We seek the biaxial strain in the (001) plane at which the effective electron mass of HfO2 (P2_1/c) comes to 1.220 mₑ, within 0.005 mₑ. Each run is a calculation with PBEsol in VASP. The settings open to calculation are -0.75, 0, +0.75 and +1.5 %.

The first run, at 0 %, gives 1.264 mₑ.

The value exceeds the target. To learn the direction, we try -0.75 %, which gives 1.221 mₑ.

This lies within the tolerance. The search ends here.